We want the biaxial strain in the (010) plane at which the in-plane stress of La2AlGa3Ni2 (Amm2) reaches −7.27 GPa, within 0.60 GPa. r2SCAN+rVV10 calculations in VASP answer this. The runs exist for -3, -1.5, +1.5 and +3 %, and for no other settings.

Run one uses −1.5 % and yields −3.22 GPa.

Physics points the way here: more stretching needs more tensile stress. With the value too high, we pick −3 %. The result is −6.89 GPa. This meets the target of −7.27 GPa. The search ends.